**A crystal with a chosen surface energy from among films with (110) faces that contain carbon**

Among 12 films with (110) faces that contain carbon, we look for a surface energy of 1.63 J/m², allowing 0.10 J/m². Candidates are calculated one after another with PBEsol in GPAW. We start from the mean nearest-neighbour distance of the candidates, as found in earlier calculations.

```json
[
  {"candidate": "SiCO4(110)", "crystal structure": "C222_1", "film": "4.4 Å", "mean nearest-neighbour distance (Å)": 1.435},
  {"candidate": "TiTa2C3(110)", "crystal structure": "I4/mmm", "film": "8.8 Å", "mean nearest-neighbour distance (Å)": 2.108},
  {"candidate": "TaC(110)", "crystal structure": "rock salt", "film": "11.0 Å", "mean nearest-neighbour distance (Å)": 2.172},
  {"candidate": "ZrTi2CN2(110)", "crystal structure": "I4mm", "film": "8.7 Å", "mean nearest-neighbour distance (Å)": 2.068},
  {"candidate": "Nb6C5(110)", "crystal structure": "C2/m", "film": "9.0 Å", "mean nearest-neighbour distance (Å)": 2.078},
  {"candidate": "HfTiC2(110)", "crystal structure": "P4/mmm", "film": "6.7 Å", "mean nearest-neighbour distance (Å)": 2.181},
  {"candidate": "NaC(110)", "crystal structure": "I4_1/acd", "film": "4.8 Å", "mean nearest-neighbour distance (Å)": 1.874},
  {"candidate": "Si2GeC(110)", "crystal structure": "I-42d", "film": "3.5 Å", "mean nearest-neighbour distance (Å)": 1.935},
  {"candidate": "NbC(110)", "crystal structure": "zinc blende", "film": "6.8 Å", "mean nearest-neighbour distance (Å)": 2.019},
  {"candidate": "MoC(110)", "crystal structure": "zinc blende", "film": "8.2 Å", "mean nearest-neighbour distance (Å)": 1.958},
  {"candidate": "ZrVC2(110)", "crystal structure": "P4/mmm", "film": "8.9 Å", "mean nearest-neighbour distance (Å)": 2.110},
  {"candidate": "HfC(110)", "crystal structure": "zinc blende", "film": "7.1 Å", "mean nearest-neighbour distance (Å)": 2.102}
]
```

Since earlier results for films with (110) faces that contain carbon mostly pair a larger mean nearest-neighbour distance with a higher surface energy, we choose candidates accordingly.

Nb6C5(110) comes first, and its surface energy is 3.07 J/m².

The value is above the target. The next candidate should have a smaller mean nearest-neighbour distance. NaC(110) has 1.874 Å, and it gives 0.41 J/m².

The last two results point, on a straight line, to a mean nearest-neighbour distance of about 1.968 Å. The nearest remaining crystal is MoC(110), with 1.958 Å, giving 2.08 J/m².

Drawing a straight line through the latest two results gives a mean nearest-neighbour distance of about 1.935 Å. We calculate Si2GeC(110) (1.935 Å) and obtain 1.08 J/m².

We stop the search after four runs. Our results indicate a mean nearest-neighbour distance in the range from 1.935 Å to 1.958 Å for the wanted crystal, aiming at 1.63 J/m². None of the candidates not yet tried falls within this window. MoC(110)'s result, 2.08 J/m², came closest.